Among 11 crystals that contain germanium, we look for one with a minimum direct gap of 4.8 eV ± 0.1 eV. Candidates are calculated one by one with PBE+U in VASP 6.6.1. The crystal structures were relaxed beforehand with PBE.

Each candidate's mean atomic mass, known in advance, is given below.

| candidate | structure | mean atomic mass (u) |
|---|---|---|
| Si2GeO6 | C2 | 24.98 |
| Zn2GeSnO6 | R3 | 41.81 |
| ZnGeN2 | Pna2_1 | 41.51 |
| Ti3GeO8 | Pmmm | 28.69 |
| ZrHf2GeO8 | Pmm2 | 54.07 |
| ZrHf2GeO8 | P2 | 54.07 |
| GeSn3O8 | Pmmm | 46.40 |
| ZnGeO3 | C2/m | 37.20 |
| ZnGeP2 | Pna2_1 | 49.99 |
| Hf3GeO8 | Pmmm | 61.34 |
| ZnGeAs2 | Pna2_1 | 71.96 |

Since earlier results for crystals that contain germanium mostly pair a higher mean atomic mass with a smaller minimum direct gap, the search is guided by the mean atomic mass. Zn2GeSnO6 is calculated first and gives 1.5 eV. Too low, so next a crystal with a lower mean atomic mass: Si2GeO6, at 24.98 u. It gives 4.7 eV. The search is over: this is the crystal sought. Total: two runs.